# Finding the thickness of a film with (11-20) faces that gives AlBN2 (P3m1) a chosen electron affinity

The goal is to find the thickness of a film with (11-20) faces that gives AlBN2 (P3m1) an electron affinity of 2.886 eV, within 0.040 eV. Calculations with LDA in CP2K 2026.2 are used for this. The atomic positions and cells were relaxed with r2SCAN beforehand. Results can be computed for 4.3, 5.7, 7.1 and 8.6 Å, but not for any other setting.

The search begins at 4.3 Å. Here the result is 3.355 eV. A value above the target at the end of the range leaves only one direction open. The run with 5.7 Å comes next and gives 2.889 eV. This value is close enough to 2.886 eV. No further runs are needed.